To identify which of 10 crystals of space group I-4 has a volume per atom of 28.09 Å³ within 0.70 Å³, we compute the volume per atom of individual candidates sequentially with PET-MAD-S 1.6 in UPET.

The following table gives the known mean atomic mass for all candidates.

| candidate | mean atomic mass (u) |
|---|---|
| BeAg2SnS4 | 59.0 |
| ZnCdSn2Sb4 | 112.8 |
| Al4GaSb5 | 78.6 |
| ScGaIn2N4 | 50.0 |
| K2ZnSiSe4 | 60.9 |
| Cu2HgSiS4 | 60.5 |
| Cu2HgSiSe4 | 84.0 |
| Cu2HgSiTe4 | 108.3 |
| BaSrHfTiO6 | 54.7 |
| In2CuAgTe4 | 113.9 |

For crystals of space group I-4, prior data suggest that the mean atomic mass and the volume per atom rise together: a higher mean atomic mass mostly coincides with a larger volume per atom. This relation is used to guide the search.

The first candidate is BeAg2SnS4, with a calculated volume per atom of 21.26 Å³. The result being too low, the search proceeds to Cu2HgSiSe4, whose mean atomic mass of 84.0 u is higher. It returns 22.68 Å³. With the result too low, Cu2HgSiTe4 is selected for its higher mean atomic mass (108.3 u). Its calculated value is 28.19 Å³. This identifies the crystal sought, and no further candidates need to be examined.